**Finding the biaxial strain in the (010) plane that gives In3Cu2Au2Sn (Pmm2) a chosen strain normal to the plane**

For In3Cu2Au2Sn (Pmm2), we look for the biaxial strain in the (010) plane at which the strain normal to the plane comes to -1.49 %, within 0.30 %. Each run is a calculation with PBE in VASP. Calculations are available only at the following settings: -2, -1, +1 and +2 %.

Our starting point is -1 %, which gives 1.80 %. The value so far is too high. Since a crystal that is stretched in a plane usually gets thinner across it, the next setting should lie on the side this indicates, so we try +1 %. It gives -1.54 %. The result lies within the tolerance, so no further runs are needed.